To find the biaxial strain in the (0001) plane that brings the mean nearest-neighbour distance of MoSnSe2S2 (P-6m2) to 2.614 Å (within 0.002 Å), I ran a series of rev-vdW-DF2 calculations with VASP. You can't pick an arbitrary value here. Runs are possible only at 0, +1, +2 and +3 %.

A first calculation at 0 % comes out at 2.580 Å. The value so far is too low. Since stretching a crystal usually moves its atoms apart, the next setting to try is +1 %, and that gives 2.591 Å. A linear estimate from the last two runs says about +3.1 %. So the next run is at +3 %, the nearest available, giving 2.614 Å. That meets the target within the tolerance, and the search ends here.